Determination of the biaxial strain in the (001) plane that gave TiTaMo4 (P2/m) the wanted strain normal to the plane

For TiTaMo4 (P2/m), the biaxial strain in the (001) plane was sought at which the strain normal to the plane equalled 0.8 % to within 0.2 %. All runs used r2SCAN in VASP 6.6.1. Runs were restricted to -1.5, -0.75, +0.75 and +1.5 %.

The starting point was -1.5 %. The result was 1.7 %. It was known that a crystal that is stretched in a plane usually gets thinner across it. As the current value was too high, the search moved to -0.75 %, which gave 0.8 %. This satisfied the target value, 0.8 %, within the tolerance. The search was stopped after two runs.